At which share of Al replaced by Sc does the longitudinal speed of sound of MgZnAl4O8 (F-43m) reach 8.414 km/s, within 0.050 km/s? We answer this with calculations using rigid-ion Morse in LAMMPS. The calculations can be done only at 25, 50, 75 and 100 %.

A first run at 75 % gives 8.314 km/s. The value is too low. To find the direction, we try 100 %. This gives 8.109 km/s.

The result drifted from the target. So we turn around and run at 50 %. It gives 8.552 km/s. The settings 50 % and 75 % are neighbours. The target of 8.414 km/s lies between their results. Neither result is within the tolerance. The closer one is 75 %, with 8.314 km/s. A straight line between the two results reaches 8.414 km/s at about 64 %.